The aim here is to find the biaxial strain in the (0001) plane that gives ReO3 (P6_322) a maximum zone-centre phonon frequency without LO shift of 877.44 cm⁻¹, within 3.00 cm⁻¹. I ran the calculations with PBEsol in the unnamed plane-wave code. Runs can be done at -3, -1.5, 0, +1.5 and +3 % and at no other setting.

My first run was at 0 %. It gave 915.53 cm⁻¹. The value is too high, and one run alone does not show the direction. A second run at −3 % gave 944.56 cm⁻¹. A straight line through the last two runs reaches the target at about +3.9 %. The nearest setting available is +3 %, and it gave 879.17 cm⁻¹. Since this lies within the tolerance, no further runs were needed. The search took three runs in total.